Tuning the Fermi velocity of ZnCu2 (I4/mmm) by biaxial strain in the (001) plane

Calculations with PBE, done in VASP, are used to find the biaxial strain in the (001) plane at which the Fermi velocity of ZnCu2 (I4/mmm) comes to 11.47 ×10⁵ m/s, within a tolerance of 0.04 ×10⁵ m/s. For reference, the available settings are -1, 0, +1 and +2 %, and no others.

The search starts at −1 %, with a result of 10.71 ×10⁵ m/s.

Since the first run already used the outermost setting and fell short, only one side of the range is left to try. With +1 %, the value comes out at 11.17 ×10⁵ m/s.

A straight line through the last two runs reaches the target at about +2.3 %. The nearest available setting is +2 %, which gives 11.49 ×10⁵ m/s.

That is close enough to the target of 11.47 ×10⁵ m/s, and the search stops here.

The table below lists every run described above, in the order in which they were made.

| strain (%) | mean Fermi velocity (×10⁵ m/s) |
|---|---|
| −1 | 10.71 |
| 1 | 11.17 |
| 2 | 11.49 |